Here we search 10 crystals of space group P4/mmm for a volume per atom of 15.416 Å³, to within 0.400 Å³. Each candidate is calculated in turn with CHGNet 0.3.0, using the chgnet package.

The mean atomic mass of each candidate is already known and is listed below.

```
candidate   mean atomic mass (u)
Ba2ZrSnO6                     58
Ca2NbFeO6                     32
TaO2F                         58
CrReO6                        42
La2MnAlO6                     46
ErIn5Rh                      121
La2In8Ir                     126
Sr3ZrTi2O9                    40
CoPt                         127
CsGaRu2O6                     50
```

Previous results for crystals of space group P4/mmm point to a simple pattern. Where the mean atomic mass is higher, the volume per atom is mostly larger as well, and the search follows that.

First up is ErIn5Rh, which gives 23.242 Å³.

The result is above the target. Moving to a lower mean atomic mass, we try Ba2ZrSnO6 (58 u), which gives 15.066 Å³.

That matches 15.416 Å³ closely enough, so this crystal is the one.